At what biaxial strain in the (100) plane does the minimum direct gap of Cd4TeSeS2 (Amm2) reach 0.89 eV, to within 0.02 eV? In this example we answer that question with HSE06@PBE calculations in GPAW 26.7.0. Before these calculations, the crystal structures were relaxed with a different method, r2SCAN. Each calculation has to use one of the settings listed here: -1.6, -0.8, 0, +0.8 and +1.6 %.

Starting at 0 %, we obtain 1.06 eV. The value is too high, but with only one run we do not yet know which direction to take. A second run at +1.6 % gives 0.88 eV. The result is close enough to the target value of 0.89 eV, so no further runs are needed. Interpolating between the runs we have made, exactly 0.89 eV corresponds to about +1.511 %.